For 13 crystals that contain nitrogen, the mean nearest-neighbour distance is computed candidate by candidate with PET-OMAD-S in UPET until one reaches 2.1618 Å within 0.0200 Å.

For guidance, the already known mean atomic mass of the candidates is tabulated below.

| candidate | structure | mean atomic mass (u) |
|---|---|---|
| Al3In2B3N8 | Pm | 28.4 |
| TaMoCN | Cm | 75.7 |
| Ta5WN3 | Cm | 125.6 |
| Zr3Sn3N8 | R3 | 53.0 |
| AlB2N3 | I-4m2 | 15.1 |
| Hf3Ge3N8 | R3 | 61.8 |
| In2SbN | P-4m2 | 91.4 |
| Mg3PN | Pnma | 23.6 |
| Si2CN4 | P2_1/m | 17.7 |
| Sc3GaN4 | P-43m | 32.6 |
| Al2Ga4P3N3 | P3m1 | 39.0 |
| HfMoN2 | P-3m1 | 75.6 |
| ZnWN2 | P6_3/mmc | 69.3 |

Among crystals that contain nitrogen, previous calculations indicate that those with a higher mean atomic mass mostly have a larger mean nearest-neighbour distance, which is used to select the next candidate.

The first candidate, Hf3Ge3N8, gives a mean nearest-neighbour distance of 1.8903 Å. The value falls short of the target. In2SbN, whose mean atomic mass is higher at 91.4 u, is calculated next. It gives 2.3785 Å. A straight line through the last two results places the target at a mean atomic mass of about 78.3 u. The closest remaining candidate is TaMoCN (75.7 u), which gives 2.1607 Å. This is the crystal that was sought, and the search ends.